Among 11 crystals that contain aluminium I want to find one with a minimum direct gap of 2.254 eV, within 0.100 eV. The minimum direct gap is computed with HSE06 in the unnamed plane-wave code for one candidate after another. For each candidate the formation energy is already available from earlier calculations. I list them here.

```json
[
  {"candidate": "SrAlGaSe4", "structure": "P4/nbm", "formation energy (eV/atom)": -1.318},
  {"candidate": "Al2TeSeS", "structure": "Cc", "formation energy (eV/atom)": -0.946},
  {"candidate": "AlCd2AgSe4", "structure": "I-42m", "formation energy (eV/atom)": -0.769},
  {"candidate": "AlGaCu2Se2S2", "structure": "C2", "formation energy (eV/atom)": -0.784},
  {"candidate": "Al3Si5N9O", "structure": "Pbcm", "formation energy (eV/atom)": -1.138},
  {"candidate": "AlGaIn2As4", "structure": "R3m", "formation energy (eV/atom)": -0.425},
  {"candidate": "Al2Cu2SeS3", "structure": "C2", "formation energy (eV/atom)": -0.940},
  {"candidate": "Al2Ga4Sb3P3", "structure": "P3m1", "formation energy (eV/atom)": -0.304},
  {"candidate": "Li3AlGa2O6", "structure": "P-31m", "formation energy (eV/atom)": -2.230},
  {"candidate": "CaAl2Te4", "structure": "P-42m", "formation energy (eV/atom)": -0.839},
  {"candidate": "NaAlTe2", "structure": "I-42d", "formation energy (eV/atom)": -0.826}
]
```

I rely on a pattern seen earlier for crystals that contain aluminium: those with a higher formation energy mostly show a smaller minimum direct gap. The first candidate is AlGaIn2As4. It gives 0.786 eV. Since the value lies below the target, I choose a crystal with a lower formation energy. This is CaAl2Te4 (−0.839 eV/atom), which gives 2.213 eV. The result lies within the tolerance of the target, which makes this the crystal I wanted.